Among 13 crystals that contain nickel, we seek one whose volume per atom equals 17.04 Å³ within 0.20 Å³, evaluating the candidates one after another with PBEsol in VASP 6.6.1. The table below gives the known mean atomic mass of each candidate.

```
candidate	structure	mean atomic mass (u)
Al2Ni3Pt3	Fmmm	102
Ni3AgSn2Sb	Cm	92
LaNi5	P6/mmm	72
Hf3Ni4Si	Pm	100
La2InNi2	P4/mbm	102
NbCoNiSi2	I-4m2	53
Al5NiW2	P4/mmm	70
CoNiPtSi3	Pmm2	66
NiRu3Si8	Cmmm	49
CoNi4Cu3O8	R-3m	38
CaCoNiAs2	I-4m2	62
Mn3Co2NiPb6	Cmmm	132
NiAg5Sn2	Pmm2	104
```

Since earlier results for crystals that contain nickel show a higher mean atomic mass mostly accompanying a larger volume per atom, the search among them relied on this tendency.

1. The first candidate is LaNi5, whose volume per atom comes out as 13.67 Å³.
2. The result is below the target, so La2InNi2, with a higher mean atomic mass of 102 u, is calculated next and gives 21.55 Å³.
3. From the last two results, a linear estimate suggests a mean atomic mass of about 85 u. Among the remaining crystals, Ni3AgSn2Sb (92 u) lies nearest and gives 16.89 Å³.

That places it within the tolerance, and the search concludes after three runs.